A crystal is sought among 10 films that contain aluminium whose band gap lies within 0.10 eV of 4.08 eV. The candidates are calculated in turn with r2SCAN, run in VASP. The table below gives the mean nearest-neighbour distance of every candidate, taken from earlier calculations.

| candidate | crystal structure | film | mean nearest-neighbour distance (Å) |
|---|---|---|---|
| Al5SbAs2P2(010) | Imm2 | 8.1 Å | 2.4082 |
| Al2Ge2O7(001) | C2/c | 4.6 Å | 1.6903 |
| Sc2Al(10-10) | P6_3/mmc | 16.8 Å | 2.8865 |
| Al2Ga3Sb5(100) | Imm2 | 6.5 Å | 2.6557 |
| TiAl2CoNi2(010) | Amm2 | 4.0 Å | 2.2748 |
| AlGa2InP4(010) | Cm | 7.8 Å | 2.3477 |
| ScAlN2(11-20) | P3m1 | 10.0 Å | 1.9036 |
| AlInO3(11-20) | R3m | 6.5 Å | 1.8719 |
| AlGa4Sb5(100) | Imm2 | 4.4 Å | 2.6071 |
| Al5AsP4(100) | Imm2 | 3.9 Å | 2.2928 |

For films that contain aluminium, earlier results suggest that a larger mean nearest-neighbour distance usually comes with a smaller band gap, so the choice follows that trend.

The calculation for Al5AsP4(100), the first candidate, gives a band gap of 2.58 eV. This is too low, so a crystal with a smaller mean nearest-neighbour distance is taken next: AlInO3(11-20), with 1.8719 Å. It gives 2.19 eV. Against the rule of thumb, AlInO3(11-20) lies further from the target than the previous candidate. Factors other than the mean nearest-neighbour distance also play a part. The search continues. Since the value falls short of the target, we turn to a crystal with a smaller mean nearest-neighbour distance, Al2Ge2O7(001) (1.6903 Å). Its result is 4.01 eV. This matches the target of 4.08 eV within the tolerance. The crystal sought has been found.